We sought the crystal among 11 crystals of three elements whose formation energy is -0.458 eV/atom, within 0.040 eV/atom. The formation energy was calculated for one candidate at a time with PBE in VASP 6.6.1.

For all candidates, the mean atomic mass is known in advance, as listed below.

```
candidate  structure  mean atomic mass (u)
LiAlO2           R3m                  16.5
V2Cu3Sb4    P6_3/mmc                  86.6
MgZnSe2       P6_3mc                  61.9
Ta3VB4            Pm                  79.6
Sm2Cr17C3       R-3m                  55.5
Mn2GaPb2        P4/m                 118.8
SiGe3Sn4        P3m1                  90.1
Al5Ni3Cu2       C2/m                  43.8
Li2AgSn      Heusler                  60.1
Zr3TaCr2       Fd-3m                  93.1
Dy2Ga9Ni3       Cmcm                  80.6
```

In earlier results for crystals of three elements, crystals whose mean atomic mass is higher mostly have a higher formation energy. We rely on this trend when selecting candidates.

Li2AgSn was calculated first and gave a formation energy of -0.316 eV/atom.

The value was too high. The next candidate, Sm2Cr17C3, has a lower mean atomic mass of 55.5 u, and it gave 0.042 eV/atom.

The result for Sm2Cr17C3 moved away from the target, against the rule of thumb. So the mean atomic mass is not all that counts. Since the value was above the target, we chose a crystal with a lower mean atomic mass. The choice was Al5Ni3Cu2, at 43.8 u, which gave -0.456 eV/atom.

It is therefore the crystal that was looked for. The search required three runs.